The question is at which thickness of a film with (001) faces the density of states near the Fermi level of TiSi2 (Cmcm) reaches 0.723 states/eV per atom, within 0.020 states/eV per atom. I answered it with calculations using PBE in VASP. The crystal structures had been relaxed with PBEsol before these calculations. Runs were only possible at 3.6, 5.3, 7.1 and 8.9 Å, so the answer is limited to those points.

The first run, at 8.9 Å, gives 0.368 states/eV per atom.

With the first run at the end of the range already too low, the search could only move one way. Running 5.3 Å gave 0.484 states/eV per atom.

Since the change was in the right direction but too small, 3.6 Å comes next, with 0.721 states/eV per atom.

That is within tolerance of the target, so the search stops here.